Search for the strain along [0001] under uniaxial stress at which TaNbN2 (P-6m2) reaches a target density

For TaNbN2 (P-6m2), the strain along [0001] under uniaxial stress is varied until the density comes within 0.010 g/cm³ of 11.439 g/cm³, with each setting calculated in VASP 6.6.1 at the optB88-vdW level. The available settings are limited to -2, -1, 0, +1 and +2 %, and no runs are possible at other values.

A first calculation at +2 % yields 11.285 g/cm³. Because stretching a crystal usually lowers its density and the current value is too low, +1 % is chosen for the next run. It yields 11.359 g/cm³.

A straight line through the last two runs reaches the target at about -0.1 %. The nearest available setting, 0 %, is used next and gives 11.434 g/cm³. The target is thereby met within the tolerance, so no further runs are made.

All runs described above are listed in the table below in the order in which they were carried out.

| strain (%) | density (g/cm³) |
|---|---|
| 2 | 11.285 |
| 1 | 11.359 |
| 0 | 11.434 |